## Biaxial strain in the (001) plane as a route to a target volume per atom in CdCu2SnTe4 (I-42m)

For CdCu2SnTe4 (I-42m), the aim is a volume per atom of 29.57 Å³, within 0.04 Å³, and the biaxial strain in the (001) plane needed for it is sought through calculations with PBEsol in GPAW 26.7.0. Runs could be performed at -1.2, 0, +1.2 and +2.4 % and at no other settings.

At 0 %, the first run yields 29.33 Å³. Here the value was too low, and stretching a crystal usually gives it more volume. The next setting chosen on that basis was +2.4 %, giving 29.81 Å³.

The last two runs, joined by a straight line, point to about +1.2 %. The closest available setting, +1.2 %, gives 29.59 Å³. That result is within the tolerance, and no further runs were needed.